Which of 8 films that contain titanium has an ionisation energy of 7.247 eV, within 0.040 eV? To find out, we calculate the ionisation energy for one candidate after another with PBE in CP2K. The crystal structures used here had been relaxed beforehand with LDA.

For each candidate, the band gap is known from earlier work, and the table below summarises it.

\begin{tabular}{lrrr}
\hline
candidate & crystal structure & film & band gap (eV) \\
\hline
TiZnMoO6(010) & Cm & 7.3 Å & 2.6 \\
MgTi2O5(001) & Cmcm & 4.9 Å & 2.8 \\
HfTiO4(100) & I-4m2 & 5.8 Å & 2.6 \\
Cs2TiIBrCl4(100) & I4mm & 7.4 Å & 1.6 \\
SrTiO3(100) & I4/mcm & 10.9 Å & 2.6 \\
TiO2(110) & P4\_2/mnm & 16.1 Å & 1.7 \\
ZrTi3O8(100) & Cmmm & 9.7 Å & 1.6 \\
TiSiO4(010) & Cmmm & 12.5 Å & 1.1 \\
\hline
\end{tabular}

Among films that contain titanium, a larger band gap has mostly gone together with a lower ionisation energy in earlier results. We use this to choose the next candidate.

A first calculation for SrTiO3(100) gives an ionisation energy of 6.387 eV. Below target. A candidate with a smaller band gap is taken: TiO2(110), band gap = 1.7 eV, giving 7.270 eV. This is within the tolerance, so TiO2(110) is the answer, with a value of 7.270 eV.